# A screen of crystals that contain aluminium by density

Which of 9 crystals that contain aluminium has a density of 14.219 g/cm³, within 0.050 g/cm³? The density is calculated for one candidate at a time. The calculations use PET-OMAD-S in UPET.

The table lists the mean atomic mass of each candidate. These values are already known.

```
candidate	structure	mean atomic mass (u)
Al3Ga2Sb4As	R3m	78.24
Al4Ni3	C2/m	40.57
Al5InN6	Cm	27.81
Al2Cu2Se3S	C2	56.25
ZnAl	Cmmm	46.18
TaNbAl10	R-3	45.31
Al3GaIr4	Im-3m	114.94
Al2O3	P3_121	20.39
AlGaIn2Sb4	P3m1	101.67
```

Earlier results cover crystals that contain aluminium. In them, the density is mostly higher where the mean atomic mass is higher. This helps decide which candidate to try.

Al4Ni3 is calculated first. The result is 4.766 g/cm³. The result is below the target. A crystal with a higher mean atomic mass is needed. Al3GaIr4 has a mean atomic mass of 114.94 u, and it gives 14.192 g/cm³. That is close enough to 14.219 g/cm³. So this crystal is the answer. It took two runs.